We want to know the biaxial strain in the (010) plane at which Ti2NbWO8 (P2/m) has a mean nearest-neighbour distance of 1.9720 Å, to within 0.0020 Å. The runs below were done with PBE in SIESTA. Results can be looked up for the settings -2, -1, 0, +1 and +2 %, but not for any intermediate setting.

At +1 %, the first run gives 1.9973 Å. The value so far is too high. Since stretching a crystal usually moves its atoms apart, the next run moves to -1 %, which gives 1.9771 Å. That moved in the right direction but fell short, so we go on to -2 % and get 1.9690 Å. The search ends without a match. Between -2 % and -1 % the result crosses 1.9720 Å, yet both miss the tolerance. -2 % comes closest, giving 1.9690 Å. By linear interpolation, the target would be reached near -1.6 %.